The aim of this part of the work was to locate the biaxial strain in the (11-20) plane for which the density of Ni4Si3Ge (R3) equals 7.12 g/cm³ within a tolerance of 0.01 g/cm³. The calculations were carried out with PBEsol in the unnamed code. Since runs are possible only at -1.5, -1, -0.5 and 0 %, the answer is restricted to these values.

The search started from 0 %, which gives a value of 7.05 g/cm³. It is known that stretching a crystal usually lowers its density. As the current result was too low, this pointed to -0.5 % as the next setting, and the run there gave 7.09 g/cm³. From a linear estimate through the previous two runs, the target should lie at about -0.88 %. The closest setting that can be used is -1 %, and it gives 7.12 g/cm³. This is close enough to the target of 7.12 g/cm³ to fall within the tolerance, which ended the search.